Using MACE-MPA-0 in MACE, we calculate the maximum zone-centre phonon frequency without LO shift of 14 crystals that contain palladium one at a time until one reaches 202 cm⁻¹, within 10 cm⁻¹.

Each candidate has already had its mean nearest-neighbour distance calculated, and these earlier results are summarised below.

| candidate | structure | mean nearest-neighbour distance (Å) |
|---|---|---|
| AuPdSn4Sb4 | C222 | 2.864 |
| Ni3PdSi4 | Amm2 | 2.366 |
| FeNi3Pd2 | P4mm | 2.567 |
| FeCoPd | P3m1 | 2.512 |
| NiPd5Si3 | Amm2 | 2.436 |
| In3Au2PdSn6 | Cm | 2.865 |
| MnPd | CsCl type | 2.703 |
| PdRuGe2 | P2_1 | 2.497 |
| CoNi2Pd3Si3 | P3m1 | 2.326 |
| Ag2Au4Pd3Sb3 | P3m1 | 2.711 |
| Co5PdSi5Ge | Pmm2 | 2.334 |
| V3Cd8Pd | P4/mmm | 2.958 |
| PdGeAs | half-Heusler | 2.640 |
| Fe2PdIr | P4/mmm | 2.657 |

To decide which candidate to try, we rely on earlier results for crystals that contain palladium, in which those with a larger mean nearest-neighbour distance mostly have a lower maximum zone-centre phonon frequency without LO shift.

1. We start with FeNi3Pd2 and obtain a maximum zone-centre phonon frequency without LO shift of 243 cm⁻¹.
2. The value is too high. A larger mean nearest-neighbour distance should help, so we take Fe2PdIr, whose mean nearest-neighbour distance is 2.657 Å, and obtain 231 cm⁻¹.
3. A linear estimate based on the last two results gives a mean nearest-neighbour distance of about 2.874 Å, and In3Au2PdSn6, with 2.865 Å, is closest among the remaining candidates. Its result is 148 cm⁻¹.
4. A straight line through the last two results puts the target at a mean nearest-neighbour distance of about 2.730 Å. Of the candidates left, Ag2Au4Pd3Sb3 comes nearest with 2.711 Å, and it gives 204 cm⁻¹.

We have therefore found the crystal in question and can stop here.